Finding a target band gap among crystals that contain scandium

This part of the data set asks which of 11 crystals that contain scandium has a band gap of 0.957 eV, within 0.200 eV. The band gap is calculated for one candidate at a time with PBE in VASP.

The following table collects the mean nearest-neighbour distance of the candidates, as found in earlier calculations.

```
candidate          mean nearest-neighbour distance (Å)
CsScWMoO8 (P3m1)                                  1.94
ScTaS2 (P-3m1)                                    2.56
La2YScO6 (Pm)                                     2.16
RbScSiO4 (P6_3)                                   1.90
Sc2Zn2P2C (P-6m2)                                 2.26
Sc2Al3InN6 (C2/m)                                 2.15
ScNb (WC type)                                    3.07
ScTaGe3Pb (C2)                                    2.78
ScAl3Ga2N6 (C2/m)                                 2.05
Y2ScBN4 (Pmm2)                                    1.95
ScGaS3 (R3c)                                      2.40
```

Within crystals that contain scandium, previous results show an opposite trend between the two properties: as the mean nearest-neighbour distance increases, the band gap mostly decreases. The next candidate is chosen with this in mind.

The search starts with ScNb, whose band gap turns out to be 0.000 eV. Too low, so the next choice is ScTaGe3Pb, whose mean nearest-neighbour distance is smaller (2.78 Å). The result is 0.000 eV. To bring the result up, the search picks a crystal with a smaller mean nearest-neighbour distance: ScTaS2 (2.56 Å). It gives 0.000 eV. That is below the target. The next candidate therefore has a smaller mean nearest-neighbour distance: ScGaS3, at 2.40 Å, which gives 1.368 eV. The search ends here without a match. Judging by the results so far and by the rule that guided the search, the wanted crystal should have a mean nearest-neighbour distance between 2.40 Å and 2.56 Å, but none of the untried candidates lies in that range. The closest result was that of ScGaS3, at 1.368 eV.